We're looking among 13 crystals that contain niobium for one with a product of resistivity and mean free path of 7.040 ×10⁻¹⁶ Ω m², to within 0.400 ×10⁻¹⁶ Ω m². We work through them one by one, using PBE in Quantum ESPRESSO 7.5. Here is the Fermi velocity of each candidate, from earlier calculations:

| candidate | structure | mean Fermi velocity (×10⁵ m/s) |
|---|---|---|
| TiNbSi2 | P4/mmm | 3.8 |
| ZrNbC2 | R-3m | 6.3 |
| NbC | rock salt | 8.0 |
| NbVN2 | P3m1 | 2.6 |
| NbIr | P4/mmm | 6.1 |
| NbSiC2 | P-4m2 | 3.4 |
| NbWCN | P3m1 | 3.8 |
| NbB2 | P6/mmm | 8.1 |
| TiNbCN | R3m | 6.1 |
| NbCrCN | P4/mmm | 5.2 |
| HfNbCN | P4/mmm | 7.7 |
| TaNbCN | R3m | 7.7 |
| NbRuCN | P3m1 | 3.0 |

So to pick the next candidate, we lean on what earlier results show for crystals that contain niobium: those with a higher Fermi velocity mostly have a smaller product of resistivity and mean free path.

The first candidate is NbCrCN, which gives 9.786 ×10⁻¹⁶ Ω m². The value being too high, the search turns to ZrNbC2, which has a higher Fermi velocity (6.3 ×10⁵ m/s). Its calculated value is 11.012 ×10⁻¹⁶ Ω m². So ZrNbC2 took us further from the target, even though Fermi velocity said otherwise. Fermi velocity is only a rough guide, and the search continues. Since the result is above the target, we pick NbB2 with its higher Fermi velocity of 8.1 ×10⁵ m/s. That gives 6.031 ×10⁻¹⁶ Ω m². Too low. Next is HfNbCN, whose Fermi velocity is lower at 7.7 ×10⁵ m/s, and it gives 7.560 ×10⁻¹⁶ Ω m². Too high. Next is NbC, whose Fermi velocity is higher at 8.0 ×10⁵ m/s, and it gives 7.213 ×10⁻¹⁶ Ω m². So this is the crystal we were looking for.